Target: a density of 3.39 g/cm³, within 0.09 g/cm³. Candidates: 10 crystals of space group I-42d. Method: r2SCAN in VASP 6.6.1, one candidate per run. For each candidate, the mean atomic mass is known in advance. The table lists it.

| candidate | mean atomic mass (u) |
|---|---|
| Zn2SiO4 | 32 |
| ZnGeP2 | 50 |
| ScAlN2 | 25 |
| CuBSe2 | 58 |
| SnS2 | 61 |
| ZnSiP2 | 39 |
| SrGeH2O4 | 28 |
| BeSiN2 | 16 |
| CuAsN2 | 42 |
| ZnSnP2 | 62 |

For crystals of space group I-42d, earlier results link a higher mean atomic mass to a higher density in most cases. Candidates are chosen with this in mind. The first candidate is ZnGeP2. Its density comes out as 4.18 g/cm³. Too high. A crystal with a lower mean atomic mass is chosen, ZnSiP2 (39 u), and gives 3.42 g/cm³. The crystal meets the criterion, so no further candidate is needed. Total: two runs.